We have 8 crystals of three elements and want one with an elastic constant C12 of 14.39 GPa, give or take 2.00 GPa. The elastic constant C12 is obtained from PBE calculations in VASP, for one candidate after another. The following table collects the volume per atom of the candidates, as found in earlier calculations.

```
candidate,structure,volume per atom (Å³)
Hf2As2S,P-3m1,24.21
Li2InTl,F-43m,21.60
K4SnS4,P-43m,31.64
GeSiC2,I-42d,11.32
KAu3O2,P-3m1,25.26
CsLiS,P6_3/mmc,28.26
Y2ZnRh,P4/mmm,21.52
Ga2In3P5,I-4m2,24.12
```

We choose with a rule drawn from earlier results for crystals of three elements: a larger volume per atom mostly means a lower elastic constant C12. The search begins with Li2InTl, which gives 29.92 GPa. Too high. The next candidate, Ga2In3P5, has a larger volume per atom (24.12 Å³) and gives 25.05 GPa. A straight line through the last two results puts the target at a volume per atom of about 29.64 Å³. Of the candidates left, CsLiS comes nearest (28.26 Å³), and it gives 13.29 GPa. The search is therefore over: this crystal meets the requirement.